The question is which of 10 crystals that contain lithium reaches a longitudinal speed of sound of 4.542 km/s, within 0.200 km/s. Candidates are calculated one after another using PET-OMAD-S in UPET.

Each candidate and its volume per atom, computed earlier:

```json
[
  {"candidate": "Na2LiY3S6", "structure": "C2/m", "volume per atom (Å³)": 21.4},
  {"candidate": "LiGa2CuTe4", "structure": "I-4", "volume per atom (Å³)": 27.9},
  {"candidate": "LiZn", "structure": "Fd-3m", "volume per atom (Å³)": 13.9},
  {"candidate": "Li4I3Br", "structure": "Pm-3m", "volume per atom (Å³)": 24.3},
  {"candidate": "LiScAl6", "structure": "Fm-3m", "volume per atom (Å³)": 16.6},
  {"candidate": "Li2MoO4", "structure": "spinel", "volume per atom (Å³)": 10.6},
  {"candidate": "LiTiAg2", "structure": "Heusler", "volume per atom (Å³)": 15.8},
  {"candidate": "Li2Nb3TeS6", "structure": "Amm2", "volume per atom (Å³)": 19.2},
  {"candidate": "LiAl3", "structure": "Cu3Au type", "volume per atom (Å³)": 16.0},
  {"candidate": "LiI", "structure": "rock salt", "volume per atom (Å³)": 25.7}
]
```

For crystals that contain lithium, earlier calculations found a lower longitudinal speed of sound mostly where the volume per atom is larger. The next candidate is picked on that basis.

The search begins with LiGa2CuTe4, whose longitudinal speed of sound is 3.448 km/s. To raise the result, the next crystal has a smaller volume per atom: Li4I3Br, at 24.3 Å³. Its calculation gives 3.232 km/s. Contrary to the rule of thumb, Li4I3Br moved away from the target, so the volume per atom is not all that matters. The search continues. Since the value is too low, Li2Nb3TeS6 is tried next for its smaller volume per atom of 19.2 Å³. It gives 4.579 km/s. That matches the target of 4.542 km/s within the tolerance. Search done after three runs.